Choice of the pressure for a prescribed maximum zone-centre phonon frequency without LO shift of BP (wurtzite)

For BP (wurtzite), the pressure required for a maximum zone-centre phonon frequency without LO shift of 815.24 cm⁻¹ within 1.00 cm⁻¹ is located by successive PBEsol runs in GPAW. Calculations are available only at the following settings: 0, 1.5, 3 and 6 GPa.

The search starts at 6 GPa, giving 835.76 cm⁻¹.

An extreme setting was tried first. Its result was too high, which leaves only the settings on one side of it. Of these, 3 GPa is run next and gives 822.57 cm⁻¹.

A straight line through the last two runs reaches the target at about 1.3 GPa. The nearest available setting, 1.5 GPa, gives 815.71 cm⁻¹.

This meets the target of 815.24 cm⁻¹ within tolerance, and the search stops.

All runs described above are listed below in the order performed.

| pressure (GPa) | max. phonon at Γ, no LO shift (cm⁻¹) |
|---|---|
| 6 | 835.76 |
| 3 | 822.57 |
| 1.5 | 815.71 |